Using PBEsol in VASP 6.6.1, we calculate the band gap of 13 crystals of space group Pmmn that contain sulfur one after the other until one of them comes within 0.080 eV of 1.017 eV. The table below gives the formation energy for each candidate, taken from earlier calculations.

\begin{tabular}{lr}
\hline
candidate & formation energy (eV/atom) \\
\hline
Pb2SeS & -0.54 \\
Na4SeS & -1.05 \\
CdPbS2 & -0.52 \\
HfTiS4 & -1.35 \\
Mg2SeS & -1.37 \\
ZrHfS4 & -1.38 \\
Zn2SeS & -0.47 \\
V2SeS & -0.85 \\
Cd2SeS & -0.49 \\
Hg2SeS & -0.08 \\
MgPbS2 & -0.95 \\
HfSnS4 & -0.89 \\
ZnPbS2 & -0.49 \\
\hline
\end{tabular}

In crystals of space group Pmmn that contain sulfur, as earlier results show, the band gap mostly decreases as the formation energy becomes higher. This served as our guide in the search. We start with Zn2SeS, which gives 0.000 eV. Too low, so we move to a lower formation energy. The candidate Na4SeS has -1.05 eV/atom and gives 2.098 eV. The next candidate is chosen with a straight line through the last two results, which meets the target at a formation energy of about -0.75 eV/atom. This is closest to V2SeS (-0.85 eV/atom), which gives 0.000 eV. A linear estimate from the last two results gives a formation energy of about -0.95 eV/atom. The closest remaining candidate is MgPbS2, at -0.95 eV/atom. It gives 1.046 eV. That matches the target of 1.017 eV, and the search stops after four runs.